I ask at which strain along [010] under uniaxial stress the uniaxial stress of In3Cu7 (C2) reaches −2.0 GPa, within 0.2 GPa, and answer this with PET-OMAD-S calculations in UPET 0.3.1. I could only run calculations at -2, -1, +1 and +2 %, so the answer is restricted to these settings.

My first run, at −1 %, gives −1.0 GPa.

At this point my result was too high. It is known that more stretching needs more tensile stress, so the next setting I chose was −2 %, and it yielded −2.0 GPa. The result agrees with −2.0 GPa within the tolerance, which concluded the search. In total I made two runs.